The question addressed is which of 11 crystals of space group C222 that contain tin reaches a minimum optical phonon frequency of 28.9 cm⁻¹, within 0.8 cm⁻¹. The minimum optical phonon frequency is obtained candidate by candidate from MACE-MPA-0 calculations in MACE 0.3.16. The table below lists the bulk modulus of the candidates, taken from earlier calculations.

```
candidate  bulk modulus (GPa)
CoAuSn8                  56.0
CoNiSn8                  61.8
CuPdSn8                  51.3
Ge3Sn9O16                61.4
CoAgSn8                  51.5
NiPdSn8                  56.3
Si3Sn9O16                68.8
AgPdSn8                  49.1
CoCuSn8                  56.0
NiAuSn8                  53.5
AuPdSn8                  52.2
```

In earlier results for crystals of space group C222 that contain tin, the crystals with a higher bulk modulus mostly also have a higher minimum optical phonon frequency. The search makes use of this.

The search begins with NiPdSn8, which gives 41.4 cm⁻¹.

This is too high, so a crystal with a lower bulk modulus is taken next. The choice is AgPdSn8, with a bulk modulus of 49.1 GPa, and it gives 21.8 cm⁻¹.

A straight line through the last two results puts the target at a bulk modulus of about 51.7 GPa. Of the remaining candidates, CoAgSn8 comes closest, at 51.5 GPa, and gives 36.6 cm⁻¹.

The last two results, joined by a straight line, point to a bulk modulus of about 50.3 GPa. Calculation for the nearest remaining candidate, CuPdSn8 with 51.3 GPa, returns 29.0 cm⁻¹.

Accordingly, this is the crystal sought, and the search is concluded.